# Dependence of the product of resistivity and mean free path of AlIr (CsCl type) on pressure

The target is a product of resistivity and mean free path of 23.56 ×10⁻¹⁶ Ω m² for AlIr (CsCl type), within 0.01 ×10⁻¹⁶ Ω m². The corresponding pressure is located by a sequence of PBEsol calculations in the unnamed plane-wave code. The set of settings at which runs are possible is limited to 0, 2, 4, 6 and 8 GPa.

The search begins at 0 GPa, where the value is 23.29 ×10⁻¹⁶ Ω m². The search began at an extreme of the available settings. The value obtained there was too low, which leaves only settings on one side. Of these, 4 GPa is taken next and gives 23.38 ×10⁻¹⁶ Ω m². The last step was in the correct direction but too small. A further step to 6 GPa yields 23.47 ×10⁻¹⁶ Ω m². From a linear estimate based on the last two runs, the target lies at about 8.0 GPa. The next run is therefore made at 8 GPa, the nearest available setting, and gives 23.57 ×10⁻¹⁶ Ω m². The result is within the tolerance, so the search is complete after four runs.